# A crystal with a chosen maximum zone-centre phonon frequency without LO shift among crystals of space group Cmmm

We look for a crystal among 13 crystals of space group Cmmm with a maximum zone-centre phonon frequency without LO shift of 823 cm⁻¹. A result within 20 cm⁻¹ counts. Each candidate is calculated on its own with PET-MAD-S 1.6 in UPET. The following table gives the volume per atom of every candidate, taken from earlier calculations.

```json
[
  {"candidate": "HfSnO4", "volume per atom (Å³)": 12.324},
  {"candidate": "NbMo5", "volume per atom (Å³)": 16.127},
  {"candidate": "Zr2NbRuN4", "volume per atom (Å³)": 11.190},
  {"candidate": "MoTeO6", "volume per atom (Å³)": 14.709},
  {"candidate": "K4Br3Cl", "volume per atom (Å³)": 30.406},
  {"candidate": "CaCdF4", "volume per atom (Å³)": 15.541},
  {"candidate": "NbW3", "volume per atom (Å³)": 16.445},
  {"candidate": "KAl2TlCl8", "volume per atom (Å³)": 26.002},
  {"candidate": "Nb2S5", "volume per atom (Å³)": 24.876},
  {"candidate": "AgSbF4", "volume per atom (Å³)": 17.457},
  {"candidate": "NbNF", "volume per atom (Å³)": 12.608},
  {"candidate": "ZrGeO4", "volume per atom (Å³)": 11.078},
  {"candidate": "Zr4CN", "volume per atom (Å³)": 16.569}
]
```

Earlier results for crystals of space group Cmmm show a trend. Those with a larger volume per atom mostly have a lower maximum zone-centre phonon frequency without LO shift. I used this to choose the next candidate. The first candidate is KAl2TlCl8. Its maximum zone-centre phonon frequency without LO shift comes out as 382 cm⁻¹. The value is too low, so the next crystal needs a smaller volume per atom. We try CaCdF4 (15.541 Å³) and get 451 cm⁻¹. Since the result is too low, we look for a smaller volume per atom. ZrGeO4 has 11.078 Å³. Its result is 814 cm⁻¹. The value is close enough to 823 cm⁻¹. This crystal is the answer.